Task for SrTi2PbO6 (P4/mmm): tune the biaxial strain in the (001) plane until the strain normal to the plane hits -1.492 %, within 0.200 %. All runs use PBE in the unnamed plane-wave code. The setup allows runs at -2.4, -1.2, +1.2 and +2.4 % and at no other settings.

At +1.2 % the calculation returns -0.848 %.

The current value is too high. Because a crystal that is stretched in a plane usually gets thinner across it, the search continues with +2.4 % and gets -1.621 %.

That lies close enough to -1.492 %, and the search ends after two runs.

Interpolation between the runs gives about +2.20 % for exactly -1.492 %.